The question here is which of 11 crystals that contain iridium has an elastic constant C11 of 292.4 GPa, within 10.0 GPa. We calculate the elastic constant C11 one candidate at a time with PBE in SIESTA.

Earlier calculations give us the formation energy of every candidate, as listed here:

```
candidate	structure	formation energy (eV/atom)
AlIr	CsCl type	-0.962
NbIr3	Cu3Au type	-0.628
Al4RhIr3	Im-3m	-0.968
Ir3RuO8	R-3	-0.855
La2Ir2I	P6_3/mmc	-1.028
TaIr3	Cu3Au type	-0.692
CuIr	WC type	0.127
Ir2Sb	antifluorite	0.361
TiAlIrRu	P4mm	-0.916
Ir3Si	Cu3Au type	-0.175
MgIr2O4	spinel	-1.119
```

For crystals that contain iridium, earlier results suggest that a higher formation energy mostly goes with a higher elastic constant C11. That tells us which candidate to try.

The first candidate is Ir3RuO8, which gives 500.5 GPa. The result exceeds the target. The next choice, MgIr2O4, has a lower formation energy of -1.119 eV/atom and gives 219.8 GPa. The linear estimate from the last two results is a formation energy of about -1.051 eV/atom. We take La2Ir2I (-1.028 eV/atom), the closest one left, and get 131.0 GPa. With La2Ir2I we actually got further from the target, which the rule of thumb didn't predict. Clearly the formation energy doesn't decide everything. As the result falls short of the target, TiAlIrRu, with a higher formation energy of -0.916 eV/atom, is calculated next and gives 295.2 GPa. This result is close enough to 292.4 GPa, which makes it the crystal we were after.